### Looking for the right transverse speed of sound among crystals of two elements

Which of 9 crystals of two elements has a transverse speed of sound of 3.705 km/s, within 0.100 km/s? To find out, we calculate the transverse speed of sound with PBEsol in VASP, one candidate at a time. Earlier calculations already give the mean nearest-neighbour distance of each candidate, as listed below.

```
candidate           mean nearest-neighbour distance (Å)
NbN (WC type)                                    2.2153
KF (rock salt)                                   2.6547
Al3Cu5 (Cmmm)                                    2.4914
Pd3Pb (Cu3Au type)                               2.8554
Ag3Pd (P-6m2)                                    2.8100
Mg2Ge (P4/nmm)                                   2.7048
SiC3 (P-4m2)                                     1.6860
TaS4 (P4/mcc)                                    2.2540
NiS (zinc blende)                                2.1505
```

For crystals of two elements, earlier results show that mean nearest-neighbour distance and transverse speed of sound tend to move in opposite directions: a larger mean nearest-neighbour distance mostly means a lower transverse speed of sound. We use this to pick the next candidate.

First up is Pd3Pb, and its transverse speed of sound is 2.044 km/s.

That falls short of the target, which points to a smaller mean nearest-neighbour distance. The choice is Al3Cu5, with a mean nearest-neighbour distance of 2.4914 Å, and it comes out at 3.009 km/s.

The linear estimate from the last two results is a mean nearest-neighbour distance of about 2.2289 Å. That makes NbN, with 2.2153 Å, the nearest remaining match, and it gives 5.236 km/s.

That is too high, so the next pick has a larger mean nearest-neighbour distance: TaS4, at 2.2540 Å. It gives 3.150 km/s.

After four runs, the search comes up empty. Going by the results so far and the rule that guided the search, the crystal we want should have a mean nearest-neighbour distance between 2.2153 Å and 2.2540 Å, yet none of the remaining candidates falls in that window. The closest result was that of TaS4, at 3.150 km/s.